The search looks among 10 sheets that contain hafnium for one with an ionisation energy of 5.1 eV, within 0.1 eV. Each candidate is calculated in turn with PBE in GPAW 26.7.0.

Earlier calculations provide the mean nearest-neighbour distance of all candidates. They are collected in the table below.

\begin{tabular}{lr}
\hline
candidate & mean nearest-neighbour distance (Å) \\
\hline
ZrHfSe2S2 & 2.60 \\
Zr2Hf2Se5S3 & 2.61 \\
Zr2Hf2Te3Se4S & 2.69 \\
ZrHf2SeS5 & 2.57 \\
ZrHf3Se5S3 & 2.61 \\
HfPtS4 & 2.46 \\
HfSn3SeS7 & 2.58 \\
HfS3 & 2.35 \\
Hf3Te2SeS3 & 2.65 \\
ZrHfSeS3 & 2.58 \\
\hline
\end{tabular}

For sheets that contain hafnium, earlier results link a larger mean nearest-neighbour distance with a lower ionisation energy in most cases. The choice of the next candidate followed this rule.

The search begins with HfSn3SeS7, which gives 6.5 eV. This lies above the target. A larger mean nearest-neighbour distance is needed. Zr2Hf2Te3Se4S has 2.69 Å and gives 5.1 eV. The crystal meets the condition. The search took two runs.